This search covers 10 crystals of space group I-4m2. The target minimum direct gap is 0.517 eV, within 0.090 eV. Candidates are calculated one after the other with AM05 in SIESTA. Earlier calculations give the volume per atom of each candidate. The table lists them.

```
candidate   volume per atom (Å³)
AlGa2As3                   23.28
Mg4AsNCl2                  18.06
Zn5TeSe2S2                 22.80
Mg4SbNCl2                  19.88
Al2Ga3Sb5                  29.32
ZrHfS4                     22.98
B3Sb2As                    16.66
ScTaO4                     13.11
Mg4PNCl2                   17.44
NaLiLu2O4                  12.29
```

Guide for the search: in earlier results for crystals of space group I-4m2, the minimum direct gap is mostly smaller where the volume per atom is larger.

Mg4AsNCl2 is calculated first. The minimum direct gap is 1.299 eV.

The last result is too high, so the search moves to a larger volume per atom. Zn5TeSe2S2 (22.80 Å³) gives 1.217 eV.

Too high. So the next candidate has a larger volume per atom. This is AlGa2As3, at 23.28 Å³. Result: 0.852 eV.

This is too high. The next choice is Al2Ga3Sb5, whose volume per atom is larger, at 29.32 Å³. It gives 0.463 eV.

The result is within the tolerance. This crystal is the answer. The search took four runs.